### Setting the density of WMoS4 (P-6m2) by adjustment of strain along [0001] under uniaxial stress

The task is to determine the strain along [0001] under uniaxial stress at which the density of WMoS4 (P-6m2) reaches 6.216 g/cm³, within 0.004 g/cm³. This is addressed by calculations with rev-vdW-DF2 in CP2K. Only the following settings can be evaluated: 0, +0.5, +1 and +1.5 %.

An initial run is made at 0 % and gives 6.243 g/cm³. With the result too high, the next setting is chosen on the side indicated by physics: stretching a crystal usually lowers its density. The run at +0.5 % returns 6.214 g/cm³.

This is within the tolerance of the target, and the search ends. An interpolation between the runs places the exact value of 6.216 g/cm³ at approximately +0.466 %.